At which share of Sn replaced by Ge does the density of SiSn (wurtzite) come to 3.79 g/cm³, within 0.03 g/cm³? Calculations with PBE in CP2K 2026.2 answer this. Only the settings 0, 16.7, 50, 83.3 and 100 % are available for this search.

A first run at 16.7 % returns 4.27 g/cm³.

The value is too high, and a single run gives no direction, so the next run uses 0 %. It yields 4.33 g/cm³.

Reversing direction, the search tries 50 %, which yields 4.12 g/cm³.

The last step moved the right way but not far enough, so the next run goes further, to 83.3 %. It gives 3.91 g/cm³.

Continuing the same way, the search tries 100 %, which yields 3.79 g/cm³.

The value falls within the tolerance of the target, which ends the search.

For reference, the table lists each run in the order in which it was performed.

| share replaced (%) | density (g/cm³) |
|---|---|
| 16.7 | 4.27 |
| 0 | 4.33 |
| 50 | 4.12 |
| 83.3 | 3.91 |
| 100 | 3.79 |